Among 14 crystals that contain oxygen, one was sought with a mean nearest-neighbour distance of 2.2391 Å, within 0.0200 Å. The rigid-ion Morse calculations, run in LAMMPS 22 Jul 2025, took one candidate at a time.

Before the search, the mean atomic mass was on hand for all candidates:

```
candidate    structure  mean atomic mass (u)
BaCaZr2O6         Amm2                  45.6
Ba4SiGe3O12         P1                  49.4
ZrSiGeSnO8         I-4                  36.6
CaSn2O5           C2/c                  44.7
MgO           P6_3/mmc                  20.2
Ba2SrTi3O9        Cmmm                  43.3
BaSnO3            R-3c                  60.8
SrCaTi2O6           R3                  31.9
TiNiO3             R-3                  30.9
Ba2GeSnO6       P4/mmm                  56.2
Si3SnO8           Immm                  27.6
GeSnO4          I4_1md                  42.6
Si3GeO8           P3m1                  23.7
GeSnO4          Pmn2_1                  42.6
```

For crystals that contain oxygen, earlier results suggested that a higher mean atomic mass usually meant a larger mean nearest-neighbour distance, so the search followed that lead. The calculation for SrCaTi2O6, the first candidate, gave 2.0111 Å. With the result too low, the next pick was BaCaZr2O6, whose mean atomic mass was higher at 45.6 u. It gave 2.2048 Å. The last two points, on a straight line, placed the target at a mean atomic mass of about 48.0 u. Among those left, Ba4SiGe3O12 with 49.4 u came closest. Its result was 1.8612 Å. The result for Ba4SiGe3O12 moved away from the target, against the rule of thumb, so the mean atomic mass was not all that counted. The search went on. Since the value was below the target, BaSnO3 was tried next, with a higher mean atomic mass of 60.8 u. The result was 2.2335 Å. This crystal met the target, and the search ended there.